The aim is to find, among 8 crystals that contain gallium, one with a maximum zone-centre phonon frequency without LO shift of 270.4 cm⁻¹ (tolerance 10.0 cm⁻¹). Candidates are calculated one by one using MS2 in GPAW 26.7.0. The candidates and their volumes per atom, as obtained in earlier calculations, are as follows:

| candidate | structure | volume per atom (Å³) |
|---|---|---|
| GaAs | zinc blende | 22.990 |
| GaAlP2 | P3m1 | 20.626 |
| Ga2CS | R3m | 16.385 |
| LiGaC | P6_3/mmc | 12.500 |
| GaP | wurtzite | 20.721 |
| GaAs | wurtzite | 22.969 |
| GaP | zinc blende | 20.719 |
| GaSb | zinc blende | 28.519 |

Among crystals that contain gallium, a larger volume per atom has mostly gone with a lower maximum zone-centre phonon frequency without LO shift in earlier results. The search used this as a guide. GaP (wurtzite) is calculated first and gives 380.8 cm⁻¹. The value is above the target, so GaAs (zinc blende) is chosen for its larger volume per atom of 22.990 Å³. Its result is 273.7 cm⁻¹. This crystal meets the target within the tolerance, and the search finished after two runs.